Among 10 crystals of space group P6_3mc, we look for one whose band gap equals 4.616 eV within 0.100 eV. GPAW calculates the band gap at the HSE06@PBE level for one candidate at a time. These calculations use structures previously relaxed with LDA. The following table gives the mean atomic mass of every candidate.

| candidate | mean atomic mass (u) |
|---|---|
| Al2GaN3 | 27.62 |
| K5AuBiP | 79.05 |
| SiC | 20.05 |
| NaMgP | 26.09 |
| H4NF | 6.17 |
| MgS | 28.18 |
| CdS | 72.23 |
| Mg2ZnO3 | 27.00 |
| K5AuSbP | 68.15 |
| MgZnSe2 | 61.91 |

Among crystals of space group P6_3mc, those with a higher mean atomic mass mostly have a smaller band gap, according to earlier results. We use this to choose the next candidate.

The search begins with H4NF. Its band gap comes out at 8.143 eV. The result exceeds the target. We move to a higher mean atomic mass and take MgZnSe2 (61.91 u), which yields 2.792 eV. Too low. The next choice is MgS, with a lower mean atomic mass of 28.18 u, and it returns 4.644 eV. That value meets the target, which identifies this crystal and ends the search.